Screening crystals of two elements by volume per atom

Target: a volume per atom of 11.035 Å³, give or take 0.600 Å³. Candidates: 10 crystals of two elements. Method: r2SCAN in the unnamed code, one crystal per run.

The mean atomic mass is known for all candidates. Here it is:

```
candidate,mean atomic mass (u)
Ge2B13 (R-3m),19
CO2 (P4_12_12),15
MoB2 (R-3m),39
CaPd2 (cubic Laves),84
GaSn (I-4m2),94
YC2 (I4/mmm),38
Ti2Mo3 (R-3m),77
CaGa2 (P6_3/mmc),60
FeCo5 (P-62m),58
CaCd2 (P6_3/mmc),88
```

For crystals of two elements, earlier results point one way: a higher mean atomic mass mostly comes with a larger volume per atom. The choice of candidate follows this.

We start with CO2, which gives 7.493 Å³.

Too low, so we go to a higher mean atomic mass: MoB2 (39 u), which gives 9.118 Å³.

A linear estimate puts the required mean atomic mass at about 67 u. Among the remaining crystals CaGa2, at 60 u, is nearest. Its result is 20.987 Å³.

Too high, so we go to a lower mean atomic mass: FeCo5 (58 u), which gives 10.835 Å³.

That fits, so the search stops with this crystal after four runs.